Target: a uniaxial stress of −5.5 GPa for HfTi3O8 (C2/m), within 1.0 GPa. The setting varied is strain along [010] under uniaxial stress, and the uniaxial stress is calculated with PET-MAD-S 1.6 using UPET. Only the following settings can be checked: -3, -1.5, +1.5 and +3 %.

A first calculation at +3 % returns 10.3 GPa.

At this stage the value is too high. Given that more stretching needs more tensile stress, −1.5 % is the setting to try. It returns −5.8 GPa.

That meets the target: at −1.5 %, the result is −5.8 GPa, after two runs in total.

An exact value of −5.5 GPa would correspond to roughly −1.42 %, interpolated between runs.